# Finding a target density of states near the Fermi level among films that contain niobium

Question: which of 14 films that contain niobium has a density of states near the Fermi level of 0.72 states/eV per atom, within 0.03 states/eV per atom? Density of states near the Fermi level was calculated one candidate at a time with PBEsol in the unnamed plane-wave code.

Each candidate already has a calculated mean nearest-neighbour distance from earlier work. These are the values:

\begin{tabular}{lrrr}
\hline
candidate & crystal structure & film & mean nearest-neighbour distance (Å) \\
\hline
Nb8Au(100) & I4/mmm & 9.7 Å & 2.7300 \\
Nb2Mo3(001) & C2/m & 13.7 Å & 2.6487 \\
TaNbN2(11-20) & P-6m2 & 4.4 Å & 2.0226 \\
Ti2NbSi3(100) & – & 11 Å, Nb at the surface & 2.6135 \\
NbW2SiGe5(010) & Cm & 9.3 Å & 2.5929 \\
TiNbC2(110) & P4/mmm & 6.6 Å & 2.1300 \\
Nb4O5(001) & P4\_2/nmc & 7.2 Å & 2.0366 \\
TiNbSi4(010) & Amm2 & 5.3 Å & 2.4845 \\
TaNb4Ru5(100) & C2/m & 6.6 Å & 2.5743 \\
ZrNbN2(11-20) & P-6m2 & 7.6 Å & 2.1164 \\
Nb3Si3GeAs2(100) & – & 10 Å, Ge at the surface & 2.5656 \\
ZrTi2NbSi4(100) & – & 10 Å, Nb at the surface & 2.5457 \\
Nb2Mo9(111) & – & 10 Å, Nb at the surface & 2.6118 \\
HfTa2Nb2C5(010) & Cm & 4.5 Å & 2.1457 \\
\hline
\end{tabular}

In films that contain niobium, the mean nearest-neighbour distance and density of states near the Fermi level have mostly moved together in earlier results: a larger mean nearest-neighbour distance, a higher density of states near the Fermi level. That is used to pick the next candidate.

I started with TiNbSi4(010). Result: 0.66 states/eV per atom. Too low. Moving to a larger mean nearest-neighbour distance, I ran ZrTi2NbSi4(100) (mean nearest-neighbour distance 2.5457 Å) and got 0.54 states/eV per atom. ZrTi2NbSi4(100) breaks the expected trend, which shows that mean nearest-neighbour distance does not account for everything. Since the value is too low, a larger mean nearest-neighbour distance is needed. Nb8Au(100), with 2.7300 Å, gives 1.23 states/eV per atom. Linear estimate from the last two points: mean nearest-neighbour distance about 2.5938 Å. Nearest candidate left: NbW2SiGe5(010) at 2.5929 Å. Result: 0.70 states/eV per atom. The answer is NbW2SiGe5(010), with 0.70 states/eV per atom against a target of 0.72 states/eV per atom, after four runs.